This memo sets out a search for the strain along [001] under uniaxial stress giving Si4Ge5Sn (I-4) a transverse strain of 0.5 % within 0.1 %, using PBEsol calculations in GPAW 26.7.0. The settings that can be calculated are -1.6, -0.8, +0.8 and +1.6 %. Values in between cannot be run.

The initial run was made at +0.8 % and gave -0.2 %.

Because a crystal that is stretched in one direction usually shrinks across it, a value that is too low points towards -0.8 %. That setting is run next and yields 0.2 %.

A straight line through the last two runs suggests -2.00 %. The nearest setting that can be used is -1.6 %, giving 0.5 %.

That is close enough to the target, and the search stops at this point.